Which biaxial strain in the (0001) plane gives ZrHf (WC type) the wanted maximum zone-centre phonon frequency without LO shift

The goal is the biaxial strain in the (0001) plane that brings the maximum zone-centre phonon frequency without LO shift of ZrHf (WC type) to 130.39 cm⁻¹, with a tolerance of 1.00 cm⁻¹. The runs use r2SCAN in VASP. Only the settings -4.5, -3, -1.5 and 0 % are available for runs.

A first run at −4.5 % returns 140.05 cm⁻¹. An extreme setting gives the first value, and that value is too high. The search therefore continues on the one remaining side with −3 %, which returns 130.00 cm⁻¹. This value falls within the tolerance, and the search concludes. To reach exactly 130.39 cm⁻¹, interpolation between the runs suggests a setting of about −3.06 %.